Using the chgnet package at the CHGNet 0.3.0 level, we search for the biaxial strain in the (110) plane at which SiO2 (rutile) attains a mean nearest-neighbour distance of 1.812 Å, to within 0.002 Å. The search is restricted to the discrete settings 0, +1.5, +3 and +4.5 %.

Starting at 0 %, we obtain 1.779 Å. The present value is too low. Because stretching a crystal usually moves its atoms apart, the appropriate next setting is +3 %, and this yields 1.812 Å. This value meets the target within the tolerance, and no further calculations are required.